Runs with PET-OMAD-S in UPET determine at which pressure the mean nearest-neighbour distance of LaOs4As12 (Im-3) comes to 2.4721 Å, within 0.0020 Å. Runs can be made at 0, 3, 6 and 9 GPa and at no other settings.

We start at 0 GPa and obtain 2.5020 Å.
The current value is too high, and pressure usually brings the atoms closer together. The search therefore moves to 3 GPa, which yields 2.4855 Å.
A linear estimate from the last two runs gives about 5.4 GPa. The closest setting available is 6 GPa, which yields 2.4708 Å.
This is within tolerance of the target, 2.4721 Å, and the search ends after three runs.